The aim here is to find the strain along [100] under uniaxial stress at which Mg2SiO4 (Pnma) has a transverse strain of 0.19 %, give or take 0.04 %, using calculations with rigid-ion Morse in LAMMPS. The calculations can only be run at a fixed set of settings, however: -1.6, -0.8, +0.8 and +1.6 %.

A first calculation at -1.6 % comes out at 0.37 %. Because a crystal that is stretched in one direction usually shrinks across it, a value that is too high points towards +0.8 %. Running that setting yields -0.18 %.

The linear estimate from the two latest runs is about -0.81 %. Running at -0.8 %, the nearest possible setting, gives 0.18 %. That is within the tolerance, so the search stops here.